Using LDA in FLEUR MaX-R8.1, I searched for the strain along [111] under uniaxial stress at which YSn3 (Cu3Au type) has a Fermi velocity of 6.93 ×10⁵ m/s, with a tolerance of 0.01 ×10⁵ m/s. All structures had first been relaxed with PBEsol, and these relaxed structures were then used for the calculations. In practice, runs were possible at the following settings and no others: -3.6, -2.4, -1.2 and 0 %.

At 0 %, the first calculation gives 7.05 ×10⁵ m/s. The first run used the setting at one end of the available range, and the value it gave was too high. This meant that only the settings on one side of it were left to try, so the next run used −2.4 %, which gave 6.93 ×10⁵ m/s. This lies close enough to the target of 6.93 ×10⁵ m/s, and the search was therefore stopped after two runs.